This search fixes the strain along [111] under uniaxial stress for which Nb6AlSb (Pm-3) reaches a mean nearest-neighbour distance of 2.6599 Å, give or take 0.0006 Å. Calculations: PBE, VASP 6.6.1. The setup allows runs at 0, +0.5, +1 and +1.5 % and at no other settings.

At +1 % the calculation returns 2.6616 Å. The value so far is too high. Since stretching a crystal usually moves its atoms apart, the next run moves to 0 %, which gives 2.6583 Å. Drawing a straight line through the last two points puts the target near +0.48 %. At +0.5 %, the nearest option, we obtain 2.6587 Å. The target of 2.6599 Å lies between the results for +0.5 % and +1 %, which are neighbouring settings, but neither result falls within the tolerance. The closest is +0.5 %, with 2.6587 Å. A straight line between the two results reaches the target at about +0.71 %. The search ends without a match.